Calculations with HSE06@PBE, performed in GPAW, are used to locate the pressure at which MgCd2S3 (P6_3mc) has a minimum direct gap of 2.720 eV, within 0.010 eV. Before these calculations, the structures were relaxed with a different method, r2SCAN. Calculations are available only at the following settings: 0, 1.5, 3, 4.5 and 6 GPa.

An initial run is made at 0 GPa, and it gives 2.567 eV.

Since the first run already used an extreme setting and its result came out too low, there was no choice about the direction of the next step. That step was 1.5 GPa, with a result of 2.636 eV.

A straight line through the last two runs reaches the target at about 3.3 GPa. The nearest available setting is 3 GPa, which gives 2.698 eV.

The change was in the right sense but too small, and the search proceeds further, to 6 GPa, where the result is 2.804 eV.

As the target lies between the outcomes at 3 GPa and 6 GPa, the following calculation is placed at 4.5 GPa, and it returns 2.754 eV.

No setting met the target. The results at 3 GPa and 4.5 GPa, which are neighbouring settings, bracket 2.720 eV, yet neither lies within the tolerance. The closer of the two is 3 GPa, at 2.698 eV, and a straight-line interpolation between them reaches the target near 3.6 GPa.

The following table summarises each of these runs in turn, from the first to the last.

```
pressure (GPa),minimum direct gap (eV)
0,2.567
1.5,2.636
3,2.698
6,2.804
4.5,2.754
```